## Which of the crystals that contain aluminium has the wanted density

Which of these 11 crystals that contain aluminium has a density of 11.91 g/cm³, within 0.30 g/cm³? To find out, we calculate the density candidate by candidate, with PBEsol in VASP. We already know the mean atomic mass of each crystal, and the table gives these values.

| candidate | mean atomic mass (u) |
|---|---|
| Al2Ga (C2/c) | 41 |
| TaMnAl10 (P312) | 42 |
| Al3InAsP3 (R3m) | 45 |
| CaAlInO4 (R3m) | 35 |
| Hf2Al3Ir (R-3m) | 105 |
| YAlN2 (P-4m2) | 36 |
| Al5AgAu6 (P3m1) | 119 |
| Al6NiCu2Ru3 (Cmmm) | 54 |
| Al3Ga2InAs6 (Pm) | 65 |
| AlIn (CsCl type) | 71 |
| Al4Pt3 (C2/m) | 99 |

To choose among the candidates, we use a trend seen in earlier results for crystals that contain aluminium: those with a higher mean atomic mass mostly show a higher density.

Our starting candidate is Hf2Al3Ir. Its density turns out to be 10.64 g/cm³. The result is below the target. We therefore choose a candidate with a higher mean atomic mass, namely Al5AgAu6 at 119 u, and obtain 11.88 g/cm³. This crystal is the one we were looking for, so the search ends here.